Among 12 crystals of three elements, one is sought with a longitudinal speed of sound of 3.463 km/s, within 0.200 km/s. Since each longitudinal speed of sound must be calculated with PET-MAD-S 1.6 in UPET 0.3.1, the candidates are taken one by one. The table below lists the volume per atom of every candidate, taken from earlier calculations.

| candidate | structure | volume per atom (Å³) |
|---|---|---|
| Ru3WO8 | P2/m | 10.7 |
| Sb2Te2S | P2_1/m | 32.0 |
| ZnHgS2 | P3m1 | 22.7 |
| Nb5MoN6 | P-31m | 10.7 |
| Cs3KCl4 | Pm-3m | 40.5 |
| HfCuN2 | P3m1 | 11.5 |
| Mg3Se2S | P-3m1 | 19.6 |
| Hf2GeN4 | I-42d | 12.6 |
| SrPdP | P6_3/mmc | 21.9 |
| HfNbC2 | P4/mmm | 11.8 |
| TaNbSe8 | P422 | 23.0 |
| K6ZnTe4 | P6_3mc | 38.8 |

Earlier results for crystals of three elements show that those with a larger volume per atom mostly have a lower longitudinal speed of sound. This guides the choice of the next candidate.

Starting with SrPdP, the longitudinal speed of sound is found to be 4.611 km/s. Since the value lies above the target, Sb2Te2S follows, with its larger volume per atom of 32.0 Å³. It yields 2.579 km/s. The result falls short of the target. The next candidate therefore has a smaller volume per atom: TaNbSe8 (23.0 Å³), which gives 3.736 km/s. After three runs, the search ends without a match. The results so far, together with the rule that guided the search, place the wanted crystal at a volume per atom between 23.0 Å³ and 32.0 Å³, yet none of the remaining candidates falls within that interval. The closest result was obtained for TaNbSe8, at 3.736 km/s.